Runs at different values of the thickness of a film with (110) faces were performed with CHGNet 0.3.0 in the chgnet package in order to bring the mean nearest-neighbour distance of AlN (zinc blende) to 1.861 Å, within 0.002 Å. The set of settings for which runs are possible is limited to 6.2, 10.8, 15.5 and 20.1 Å.

Starting at 20.1 Å, the calculation yields 1.878 Å.
With the first run placed at the extreme setting and its value too high, all remaining candidates lay on one side. Of these, 15.5 Å was calculated next and yielded 1.872 Å.
Although the last step was in the correct direction, it was too small. A run at 10.8 Å, further along, yields 1.860 Å.
Since the deviation from 1.861 Å is within the tolerance, this setting was accepted and the search was terminated after three runs.